## Selection of a crystal with a given formation energy from crystals that contain bismuth

The question is which of 11 crystals that contain bismuth has a formation energy of −2.4476 eV/atom, within 0.0900 eV/atom. The formation energy is calculated for one candidate at a time with SevenNet-0 in SevenNet 0.13.0. The mean atomic mass is already known for each candidate and is listed below.

| candidate | mean atomic mass (u) |
|---|---|
| GaAg6Bi (Pmm2) | 115.7 |
| Na6BiP (P-6m2) | 47.2 |
| BaYbMg4Bi4 (C2/m) | 124.4 |
| SrCaRe2Bi4 (P4mm) | 167.0 |
| InBiSeO2 (I4mm) | 87.0 |
| KSrZrBiO6 (F-43m) | 52.3 |
| Al3BiO6 (R3) | 38.6 |
| Pt8Bi2Te (P4/mmm) | 191.5 |
| CuBiS2 (R-3m) | 84.2 |
| ScGe2BiO6 (Amm2) | 49.5 |
| TiBiO3 (R3m) | 61.0 |

Earlier results for crystals that contain bismuth show that those with a higher mean atomic mass mostly have a higher formation energy. This was used to guide the choice of candidates.

ScGe2BiO6 is calculated first, and its formation energy comes out as −1.5823 eV/atom.

With the result above the target, Al3BiO6 is calculated next, as its mean atomic mass of 38.6 u is lower. This yields −2.4715 eV/atom.

This crystal is therefore the one that was sought, and the search ends after two runs.